The aim is to find the share of O replaced by S at which CaIrO3 (Cmcm) has a lattice parameter a of 3.217 Å, to within 0.020 Å. I use PBE in VASP. The settings I can compute are limited to 0, 16.7, 66.7, 83.3 and 100 %.

Starting at 100 %, I get 3.692 Å.

My first run used the setting at one end of the range, and its result came out too high. That leaves only settings on one side, so I ran 66.7 % next, which gives 3.631 Å.

That moved toward the target without reaching it. The next run is further on, at 16.7 %, and gives 3.324 Å.

Right direction, but too short a step. I continue to 0 % and get 3.216 Å.

It matches the target of 3.217 Å within the tolerance. Search complete.